## Screening crystals that contain sulfur for a target minimum direct gap

Among 12 crystals that contain sulfur, we seek one with a minimum direct gap of 1.915 eV ± 0.050 eV, computing candidates in turn with HSE06@PBE using GPAW. Structures were relaxed beforehand with rVV10.

Already known for all candidates is the mean atomic mass, shown below.

\begin{tabular}{lrr}
\hline
candidate & structure & mean atomic mass (u) \\
\hline
GeBi2Sb2S7 & P3m1 & 80 \\
Sn4TeSeS2 & Pm & 93 \\
ZnSnS2 & P-6m2 & 62 \\
SnSO4 & Pnma & 36 \\
Ge3SnSe2S2 & Pm & 70 \\
ZrPt3Se4S4 & P2/m & 93 \\
ZrSeS & P3m1 & 67 \\
Pt4SeS3O4 & P3m1 & 85 \\
GeSnS2 & Pmc2\_1 & 64 \\
WMo3S12 & Pm & 54 \\
Ge7SnSe7S & Pm & 76 \\
CdZnS2 & P-6m2 & 60 \\
\hline
\end{tabular}

Guided by earlier results, in which crystals that contain sulfur with a higher mean atomic mass mostly show a smaller minimum direct gap, the search proceeds accordingly. We start with CdZnS2, whose minimum direct gap comes out as 1.304 eV. Too low. A lower mean atomic mass is needed, so WMo3S12 (mean atomic mass 54 u) is calculated, giving 1.877 eV. This crystal meets the target of 1.915 eV, ending the search after two runs.